Screening of tin-doped crystals that contain oxygen for a target substitution energy

Among 12 tin-doped crystals that contain oxygen, one with a substitution energy of 4.454 eV, within 0.200 eV, was sought. The substitution energy was calculated for one candidate at a time with MACE at the MACE-MPA-0 level. For each candidate, the change in volume per atom was determined in earlier calculations. These values are listed in the following table.

| candidate | crystal structure | defect | change in volume (%) |
|---|---|---|---|
| Al2SiO5 | Pnnm | Sn-doped, cell of 32 atoms | 3.36 |
| AlGa3O6 | R3 | Sn-doped, cell of 40 atoms | 2.20 |
| MgZn5O6 | Cm | Sn-doped, cell of 36 atoms | 2.54 |
| ScGaO3 | R-3 | Sn-doped, cell of 40 atoms | 0.36 |
| ScIn3O6 | R3 | Sn-doped, cell of 30 atoms | -0.44 |
| LaAlO3 | I4/mcm | Sn-doped, cell of 40 atoms | 2.71 |
| In2Ge2O7 | Fd-3m | Sn-doped, cell of 44 atoms | 0.16 |
| InCuO2 | R-3m | Sn-doped, cell of 28 atoms | -0.57 |
| SiGeO4 | I4_1md | Sn-doped, cell of 36 atoms | 2.72 |
| LaInCu2O4 | C2/m | Sn-doped, cell of 32 atoms | -0.61 |
| In2O3 | Ia-3 | Sn-doped, cell of 40 atoms | -0.48 |
| HfTiCO | R3m | Sn-doped, cell of 28 atoms | 2.74 |

Among tin-doped crystals that contain oxygen, a larger change in volume per atom has mostly been found together with a higher substitution energy in earlier results. The choice of the next candidate is guided by this. A first calculation for Sn-doped ScIn3O6 gave 0.275 eV. The value falls short of the target. Accordingly, Sn-doped MgZn5O6, whose change in volume per atom is larger at 2.54 %, was calculated next and yielded 1.690 eV. Since the last result was too low, a candidate with a larger change in volume per atom was taken. For Sn-doped Al2SiO5 (3.36 %), 5.063 eV was obtained. Drawing a straight line through the previous two results pointed to a change in volume per atom of about 3.21 %. Among those left, Sn-doped HfTiCO (2.74 %) was closest. Its result was 4.434 eV. This crystal meets the tolerance and is recorded as the result of the search, which required four runs.